For Ag3AsO3 (R3c), the band gap depends on the biaxial strain in the (0001) plane. The aim is to find the setting that gives 1.85 eV within a tolerance of 0.01 eV, and PBEsol calculations in VASP 6.6.1 are used for this. It is assumed that runs are possible at -2, -1, 0, +1 and +2 % and at no other settings.

At 0 %, the calculation yields 1.89 eV.

This is too high, and from a single run the direction of the next step cannot be known. A second run is therefore made at −1 %, giving 1.85 eV. The target of 1.85 eV is thus met within the tolerance, and the search is complete after two runs.